## Control of the volume per atom of Zr2HfTi2N5 (R3m) by biaxial strain in the (0001) plane

The target is a volume per atom of 11.05 Å³ ± 0.02 Å³ for Zr2HfTi2N5 (R3m). The required biaxial strain in the (0001) plane is found from PBEsol runs in the unnamed plane-wave code. The accessible settings are restricted to 0, +0.8, +1.6 and +2.4 %.

Starting at +1.6 % gives 10.94 Å³.

The value is too low. Since stretching a crystal usually gives it more volume, the next setting is +2.4 %, which gives 11.05 Å³. This satisfies the tolerance, and the search is complete after two runs.